The aim here is to find the share of As replaced by P at which the band gap of InAs (zinc blende) reaches 0.200 eV, to within 0.050 eV. This was done with calculations using HSE06 in PySCF 2.15.1. The geometries come from an earlier relaxation with PBEsol. In practice, runs were possible at the following settings and no others: 0, 25, 50, 75 and 100 %.

The first run, at 100 %, gives 1.320 eV. The first run used the setting at one end of the available range, and the value it gave was too high. This meant that only the settings on one side of it were left to try, so the next run used 50 %, which gave 0.734 eV. A straight line through the last two runs reaches the target at about 4 %. The nearest available setting is 0 %, which gives 0.222 eV. This lies close enough to the target of 0.200 eV, and the search was therefore stopped after three runs.